At which biaxial strain in the (001) plane does the density of GaAlP2 (P-4m2) come to 3.09 g/cm³, within 0.01 g/cm³? We run PBE calculations in VASP to find out. At present the workflow accepts just the settings -1, 0, +1 and +2 %.

Our first run uses 0 % and returns 3.16 g/cm³. The last run leaves the value too high. It is known that stretching a crystal usually lowers its density. Accordingly, the next run takes +2 %, giving 3.09 g/cm³. This falls within the tolerance, which completes the search in two runs.